Matching a desired minimum direct gap within crystals that contain aluminium

This search goes through 11 crystals that contain aluminium to find a minimum direct gap of 1.307 eV within 0.100 eV. The calculations use PBEsol in CP2K, one candidate at a time. The crystal structures had been relaxed beforehand with a different method, r2SCAN. For all candidates, the mean atomic mass is known in advance, as listed below.

```
candidate    structure  mean atomic mass (u)
Y3Ta2Al3O14         C2                 42.43
TaAlO4          I4_1md                 45.32
ScAlO3            Imma                 23.99
TaNbAl2O8           C2                 37.98
CsAlBr2Cl2         R3m                 65.10
ZrAl2PbO6          R32                 44.84
LuAlO3            Imma                 49.99
AlGa2InP4           Cm                 50.64
LuYAl2O6         P-3m1                 41.38
Li5AlO4           Pmmn                 12.57
Al2SnPbO6        I-42m                 47.59
```

Earlier results for crystals that contain aluminium show that those with a higher mean atomic mass mostly have a smaller minimum direct gap. This guides the choice among the candidates.

For Li5AlO4, the first candidate, the minimum direct gap is 5.005 eV.

Since the value is too high, AlGa2InP4 is taken next for its higher mean atomic mass of 50.64 u. The result is 1.008 eV.

A linear estimate gives a mean atomic mass of about 47.79 u. Among the remaining candidates, Al2SnPbO6 comes closest at 47.59 u. It gives 1.312 eV.

The result agrees with the target of 1.307 eV within the tolerance. This crystal is the one looked for.